This search looks for the biaxial strain in the (111) plane that brings the band gap of Na3ClO (Pm-3m) to 2.150 eV within 0.008 eV, using Elk 10.4.9 with PBEsol. The set of settings that can be run is fixed to -2, -1, 0, +1 and +2 %.

The first run, at 0 %, gives 2.103 eV. We are below the target, but one run does not give us a slope. At −2 %, the next run gives 2.145 eV. This meets the target within the tolerance. The search took two runs in total.